For Zr2SiGeO8 (I-4m2), the biaxial strain in the (110) plane is sought that brings the band gap to 5.313 eV, within 0.010 eV, using rMGGAC calculations in VASP. All calculations use structures previously relaxed with r2SCAN. Calculations are available only at -1, 0, +1 and +2 %.

The first run, at +2 %, gives 5.207 eV. The opening run, at an extreme setting, gave too low a value. That leaves settings on a single side. Next is 0 %, with a result of 5.411 eV. The linear estimate from the last two runs is about +1.0 %. The closest setting available is +1 %, which gives 5.314 eV. The value falls within the tolerance, and no further runs are needed.